**A target mean nearest-neighbour distance among crystals of three elements**

Among 12 crystals of three elements, we look for a mean nearest-neighbour distance of 1.4342 Å with a tolerance of 0.0300 Å. The mean nearest-neighbour distance of each candidate is calculated with SevenNet-l3i5+D3(BJ) in SevenNet 0.13.0, one at a time.

The following table shows each candidate with its known mean atomic mass.

| candidate | structure | mean atomic mass (u) |
|---|---|---|
| HfSn3O8 | Immm | 55.2 |
| HfSn4Se10 | P-3m1 | 96.2 |
| GaIn2N3 | Cm | 56.9 |
| MgSnO2 | Pmm2 | 43.8 |
| Rb3Mo2Cl9 | P6_3/mmc | 54.8 |
| MgCdSe2 | P3m1 | 73.7 |
| MoSeS | Cm | 69.0 |
| AlNO4 | P3_221 | 17.5 |
| K3TaO8 | I-42m | 35.5 |
| ZnSnO3 | R-3 | 46.4 |
| Cd5HgSe6 | Cm | 103.0 |
| CsK3Cl4 | R-3m | 49.0 |

The choice is guided by earlier results for crystals of three elements. In these, the crystals with a higher mean atomic mass mostly also have a larger mean nearest-neighbour distance. Candidate 1 is Cd5HgSe6, with a calculated mean nearest-neighbour distance of 2.6535 Å. This is too high, so the next candidate should have a lower mean atomic mass. We take MgSnO2, whose mean atomic mass is 43.8 u. It gives 2.0548 Å. The result is above the target. The next choice is a crystal with a lower mean atomic mass: AlNO4, at 17.5 u. It gives 1.4438 Å. This matches the target of 1.4342 Å within the tolerance, so this crystal is the one we are looking for.